Selecting a crystal from crystals of space group P4/nmm that contain oxygen by its maximum zone-centre phonon frequency without LO shift

We search 9 crystals of space group P4/nmm that contain oxygen for a crystal with a maximum zone-centre phonon frequency without LO shift of 553.8 cm⁻¹, accepting deviations up to 20.0 cm⁻¹. Each candidate is calculated separately with PBEsol in VASP. The starting point is the mean nearest-neighbour distance of the candidates, taken from earlier calculations and given in the following table.

```
candidate    mean nearest-neighbour distance (Å)
RbTlO                                       2.32
RbKO                                        2.56
NbAsO5                                      1.72
NaLiO                                       2.12
AgBiTeO                                     2.61
RbNaO                                       2.34
YClO                                        2.49
RbLiO                                       2.29
Na2ScH4ClO4                                 1.41
```

Since earlier results for crystals of space group P4/nmm that contain oxygen show a lower maximum zone-centre phonon frequency without LO shift mostly accompanying a larger mean nearest-neighbour distance, this relation serves as a guide in the search.

The first candidate is NbAsO5, for which the maximum zone-centre phonon frequency without LO shift comes out as 983.3 cm⁻¹. The result is above the target, so we continue with NaLiO, a candidate with a larger mean nearest-neighbour distance (2.12 Å), and obtain 589.0 cm⁻¹. The straight line through the last two results hits the target near 2.16 Å in mean nearest-neighbour distance. Of the crystals left, RbLiO is nearest, with 2.29 Å. It comes out at 563.2 cm⁻¹. This crystal thus meets the target within the tolerance, which concludes the search after three runs.